Calculations with PET-OMAD-S, run in UPET, were used to find the pressure that brings the entropy at 298 K of Ru (hcp) to 26.19 J/(K·mol of atoms), allowing a deviation of 0.08 J/(K·mol of atoms). For this question the available runs cover 0, 3, 6 and 9 GPa only.

The search begins at 0 GPa, where the result is 26.82 J/(K·mol of atoms). Too high at the extreme setting, so the next run moves inward. At 3 GPa the result is 26.42 J/(K·mol of atoms).

Taking a straight line through the previous two runs, the target falls at about 4.7 GPa, and the closest setting that can be used, 6 GPa, produces 26.03 J/(K·mol of atoms). No available setting reaches the target of 26.19 J/(K·mol of atoms) within the tolerance. It falls between the results of the neighbours 3 GPa and 6 GPa, of which 6 GPa, with 26.03 J/(K·mol of atoms), is the closer. Joining the two results with a straight line puts the target at approximately 4.8 GPa.